The question was at which biaxial strain in the (010) plane the band gap of Zn2SeS (Pmn2_1) reached 2.639 eV, within 0.004 eV. It was answered with HSE06@PBE calculations in GPAW. All crystals were taken in structures that had already been relaxed with r2SCAN. Runs were available for -0.8, 0, +0.8 and +1.6 %, and only for these.

The run at 0 % came first and yielded 2.631 eV. The value was below the target. With one run only the direction was unknown, so +1.6 % was tried next, giving 2.566 eV. The direction of the last step was wrong. A run at -0.8 %, on the other side, gave 2.652 eV. The search ended without a setting within the tolerance. Settings -0.8 % and 0 %, which were neighbours, gave results on either side of 2.639 eV. 0 % came closest with 2.631 eV. Linear interpolation between them placed the target at about -0.30 %.